## Screening crystals of space group Pm that contain nitrogen by density

This search goes through 12 crystals of space group Pm that contain nitrogen for a density of 4.7 g/cm³, within 0.2 g/cm³. PET-OMat-S calculations in UPET treat one candidate at a time. Each candidate's mean atomic mass, known beforehand, is given below.

```
candidate    mean atomic mass (u)
Ga4SbAs2N                   70.56
HfSi5N8                     30.78
Ge3Sn3N8                    49.01
Ga5In3N8                    50.32
Al7GaN8                     23.17
Hf2GeSn3N8                  64.13
HfSi4GeN8                   33.97
Ge2SiN4                     32.77
In4PN3                      66.53
NbW2CN2                     83.44
Al3In2As3N8                 40.46
TaNb3PN3                    66.58
```

Earlier results for crystals of space group Pm that contain nitrogen suggest that a higher mean atomic mass usually comes with a higher density. The search uses this.

Starting with In4PN3 gives 6.0 g/cm³. The last result is too high. A lower mean atomic mass points to Ge3Sn3N8 (49.01 u), which gives 5.5 g/cm³. Above the target. Al3In2As3N8 has a lower mean atomic mass, 40.46 u, and gives 5.0 g/cm³. Linear estimate: a mean atomic mass of about 35.33 u. Nearest remaining candidate: HfSi4GeN8, at 33.97 u. Result: 4.7 g/cm³. A match. Search finished after four runs.